Which of 12 crystals with the rock-salt structure has an elastic constant C11 of 566.88 GPa, to within 20.00 GPa? The elastic constant C11 is calculated for one candidate after another with PET-MAD-S 1.6 in UPET 0.3.1. Earlier calculations already provide mean nearest-neighbour distance for all candidates, summarised in this table.

```
candidate  mean nearest-neighbour distance (Å)
GaP                                     2.5556
LaS                                     2.9471
VC                                      2.0722
LiCl                                    2.5601
HfN                                     2.2650
SnSb                                    3.0615
InSb                                    3.0385
NbN                                     2.2098
AlSb                                    2.8637
MgO                                     2.1012
CaO                                     2.3992
GeSe                                    2.8191
```

For crystals with the rock-salt structure, earlier results indicate that elastic constant C11 mostly falls where mean nearest-neighbour distance is larger. The search uses this to pick candidates.

1. For the first candidate, LaS, the elastic constant C11 comes out at 197.15 GPa.
2. Since the result is too low, NbN is chosen next for its smaller mean nearest-neighbour distance of 2.2098 Å, and it gives 560.56 GPa.

The target of 566.88 GPa is met by NbN, with 560.56 GPa, after two runs.